**Finding a crystal with a specified elastic constant C13 among crystals of space group R3m**

The goal is a crystal with an elastic constant C13 of 42.88 GPa, within 2.00 GPa. The candidates are 14 crystals of space group R3m. We compute them one after another with LDA in VASP.

Previous calculations provide the mean nearest-neighbour distance for all candidates. The table below collects them.

```
candidate    mean nearest-neighbour distance (Å)
Zn2SeS                                     2.326
AlIn4As2P3                                 2.505
Al5SbAs3P                                  2.439
AlGaSbAs                                   2.487
Hf2AgIrSn2                                 2.675
Al2In3AsP4                                 2.431
AlBAsN                                     1.780
Al3Ga2As5                                  2.436
MgZnTe2                                    2.644
BiSb                                       2.989
MgSnN2                                     2.031
HfSi4GeN8                                  1.852
Al2Ga2InAs5                                2.450
Zn5TeSe4                                   2.429
```

The choice of candidates follows a trend in earlier results for crystals of space group R3m. There, a larger mean nearest-neighbour distance mostly comes with a lower elastic constant C13.

1. The search begins with Al5SbAs3P. Its elastic constant C13 is 38.81 GPa.
2. The result undershoots. A smaller mean nearest-neighbour distance should help, so we take Al2In3AsP4 (2.431 Å). It returns 42.36 GPa.

With this result inside the tolerance, the search identifies this crystal and stops.